Which of 9 films that contain aluminium has a work function of 4.348 eV, to within 0.020 eV? We calculate the work function one candidate at a time with PBE in VASP. The table below lists the mean nearest-neighbour distance of each candidate, taken from earlier calculations.

| candidate | crystal structure | film | mean nearest-neighbour distance (Å) |
|---|---|---|---|
| MgAl(10-10) | R-3m | 4.4 Å | 2.8862 |
| TiNbAl6(010) | C2/m | 9.6 Å | 2.7050 |
| Al2Ni(010) | P2_1/m | 4.2 Å | 2.5009 |
| AlNiCu(100) | Imm2 | 5.5 Å | 2.4414 |
| Al2CoNi(110) | P4/mmm | 6.1 Å | 2.4463 |
| LaAl3Cu(100) | I4mm | 6.5 Å | 2.6251 |
| Al3Ag(111) | Cu3Au type | 9.4 Å | 2.8570 |
| TiAl2(001) | I4_1/amd | 12.2 Å | 2.7340 |
| Al3In(110) | Pmmm | 9.6 Å | 2.8633 |

Among films that contain aluminium, a larger mean nearest-neighbour distance has in earlier results mostly gone with a smaller work function, and we use this to pick the next candidate.

The first candidate is Al2CoNi(110), and its work function comes out as 4.776 eV. The result is above the target. Next is TiNbAl6(010), with a larger mean nearest-neighbour distance of 2.7050 Å, which gives 4.349 eV. This is the crystal we were after, which ends the search after two runs.